### The biaxial strain in the (001) plane at which Mo2Se3S (Pmn2_1) attains a specified band gap

The aim is to find the biaxial strain in the (001) plane at which Mo2Se3S (Pmn2_1) attains a band gap of 0.860 eV (tolerance 0.007 eV). Calculations with rev-vdW-DF2 in Quantum ESPRESSO are used to answer this. Only the settings -2.4, -1.6, -0.8 and 0 % are accessible to the calculations.

A first calculation is made at 0 %, with the result 0.805 eV.

An extreme setting was used for the first run, and the resulting value fell short of the target. The remaining settings all lie on one side of it. Of these, −1.6 % came next and gave 0.876 eV.

As −1.6 % and 0 % bracket the target, the search continues at −0.8 %, which lies between them. The value there is 0.841 eV.

Although the target of 0.860 eV lies between the results for the neighbouring settings −1.6 % and −0.8 %, neither is within the tolerance. The closest result belongs to −1.6 %, namely 0.876 eV. By linear interpolation, the target would be reached at approximately −1.23 %.